Calculations with PBEsol in GPAW were used to find at which share of Ge replaced by Si the maximum atomic spin moment of FeRhGe (P-62m) came to 2.50 μB, within 0.01 μB. No runs were possible at settings other than 0, 33.3, 66.7 and 100 %.

The first calculation was done at 66.7 % and gave 2.57 μB. The value was above the target. With only one run the direction was unknown, so a second run followed at 0 %, giving 2.66 μB. Reversing direction, the next run was made at 100 %, giving 2.50 μB. Since this lay within the tolerance, the search was complete.